## Determination of the strain along [010] under uniaxial stress that gives SiO2 (C222_1) a prescribed band gap

Calculations with r2SCAN in the unnamed plane-wave code are used to find the strain along [010] under uniaxial stress at which the band gap of SiO2 (C222_1) comes to 6.301 eV, allowing a deviation of 0.007 eV. It should be understood that results can be obtained solely at 0, +1.5, +3 and +4.5 %.

The first run, at 0 %, gives 6.327 eV. The next run uses +3 % and gives 6.260 eV. It was chosen because the first run, at a setting at one end of the range, had given a value that was too high, which left only settings on one side. On a linear estimate from the preceding two runs, the target should be met near +1.2 %. The next run is at +1.5 %, the nearest setting available, and gives 6.300 eV. The result is thus close enough to the target, and the search is complete after three runs.